The goal is a crystal with a band gap of 0.801 eV, within 0.200 eV. The candidates are 8 crystals that contain aluminium. We compute them one after another with WC in ABINIT 10.8.3. The crystal structures were relaxed beforehand with LDA.

The mean atomic mass is already known for every candidate, as listed below.

<table>
<tr><th>candidate</th><th>structure</th><th>mean atomic mass (u)</th></tr>
<tr><td>LiAlPI</td><td>R3m</td><td>47.95</td></tr>
<tr><td>YAlGa2As4</td><td>Pm</td><td>69.38</td></tr>
<tr><td>AlN</td><td>Pa-3</td><td>20.49</td></tr>
<tr><td>AlN</td><td>wurtzite</td><td>20.49</td></tr>
<tr><td>AlN</td><td>NiAs type</td><td>20.49</td></tr>
<tr><td>AlN</td><td>zinc blende</td><td>20.49</td></tr>
<tr><td>YAlGa2N4</td><td>Pm</td><td>38.92</td></tr>
<tr><td>LuAlGa2S6</td><td>R3</td><td>53.38</td></tr>
</table>

Earlier results for crystals that contain aluminium show that a higher mean atomic mass mostly goes with a smaller band gap. This trend guides the choice of candidates.

1. We compute AlN (NiAs type) first and obtain 4.971 eV.
2. The value lies above the target, so we move to a higher mean atomic mass. YAlGa2As4 has 69.38 u and gives 0.460 eV.
3. Since the value is below the target, we try LuAlGa2S6, with a lower mean atomic mass of 53.38 u. This gives 1.059 eV.

The search ends without a match. The results so far and the search rule place the wanted crystal at a mean atomic mass between 53.38 u and 69.38 u. No untried candidate has a mean atomic mass in that range. The closest result was that of LuAlGa2S6, at 1.059 eV.